Target: a volume per atom of 27.272 Å³ for KNaGeAs2 (C2), within 0.060 Å³. Setting: share of Ge replaced by Si. Method: PET-OMAD-S in UPET. The available settings are limited to 0, 25, 50, 75 and 100 %.

At 75 %, the first result is 26.978 Å³. Since the result is below the target and one run cannot show the way, the next run is at 100 %. It comes out at 26.688 Å³. The last two runs, joined by a straight line, suggest about 50 %. At 50 %, the nearest setting on offer, the result is 27.281 Å³. Close enough to 27.272 Å³, so no further runs are needed.